Calculations with PET-OMAD-S in UPET were used to find the share of B replaced by Ga that brings the transverse speed of sound of BP (zinc blende) to 4.671 km/s within 0.200 km/s. Calculations are available only at 0, 25, 50, 75 and 100 %.

Starting at 50 %, the calculation gives 4.290 km/s. The result lies below the target. A second run at 75 %, needed to establish the direction, gives 3.615 km/s. A linear estimate based on the last two runs gives about 36 %. Of the available settings, 25 % is closest. It yields 5.245 km/s. The search ends without a setting within the tolerance. The target of 4.671 km/s falls between the results at 25 % and 50 %, which are neighbours. Of these, 50 % comes closest with 4.290 km/s. A linear estimate puts the target at about 40 %.